The target is a volume per atom of 23.33 Å³ with a tolerance of 0.40 Å³, among 10 crystals that contain germanium. Calculations use rev-vdW-DF2 in VASP 6.6.1, one candidate at a time. The mean atomic mass of each candidate is known in advance and given below.

| candidate | mean atomic mass (u) |
|---|---|
| ScGe2BiSe5 (R3m) | 88 |
| CdAg2GeTe4 (I-42m) | 114 |
| GeSnSe2 (Pm) | 87 |
| SrGeS2 (Pmc2_1) | 56 |
| ZnGe2O3 (P4/nmm) | 43 |
| Ge5Sn3Se5S3 (Pm) | 76 |
| Ge2SO (P-4m2) | 48 |
| Si3GeSnC3 (P3m1) | 39 |
| Si6GeC5 (P3m1) | 25 |
| GePb4C3 (P6_3mc) | 117 |

The choice follows a trend from earlier results for crystals that contain germanium: where the mean atomic mass is higher, the volume per atom is mostly larger as well.

ZnGe2O3 is calculated first and gives 14.82 Å³.

The last result is below the target, so GeSnSe2 follows, whose mean atomic mass of 87 u is higher. It yields 25.51 Å³.

Drawing a straight line through the last two points gives a mean atomic mass of about 78 u for the target. Ge5Sn3Se5S3, with 76 u, is the nearest remaining candidate and gives 24.02 Å³.

The last result is above the target, so SrGeS2 follows, whose mean atomic mass of 56 u is lower. It yields 23.16 Å³.

That matches the target of 23.33 Å³, and the search among the crystals stops here.